The effective hole mass of crystals that contain tellurium and the choice of a crystal

The search covers 11 crystals that contain tellurium, with an effective hole mass of 0.321 mₑ, within 0.020 mₑ, as the aim. One candidate at a time is calculated with PBE in GPAW with local orbitals.

The following table gives, for each candidate, the band gap obtained in earlier calculations.

```
candidate	structure	band gap (eV)
HfTeO4	Cmmm	1.319
Mg4TeSeS2	Pm	1.855
Zn4TeSeS2	Pm	0.885
In2Sb2Te5Se	Cm	0.329
Mg4Te3Se	P3m1	1.843
MgZnCd2Te4	Aem2	1.060
Pb4Te3Se	P3m1	1.060
Zn2TeSe	P3m1	0.479
Be3Cd5Te8	Cm	1.072
Cd5Pb3Te8	Cm	1.014
Zn4Te3Se	P3m1	0.634
```

In crystals that contain tellurium, as earlier results show, the effective hole mass mostly rises with the band gap, being larger where the band gap is larger, and the choice follows this.

The first candidate is Zn4Te3Se, with an effective hole mass of 0.210 mₑ. The result is too low, which points to a larger band gap. The next candidate is therefore Zn4TeSeS2, with a band gap of 0.885 eV, and it gives 0.309 mₑ. This crystal is therefore the one sought, found after two runs.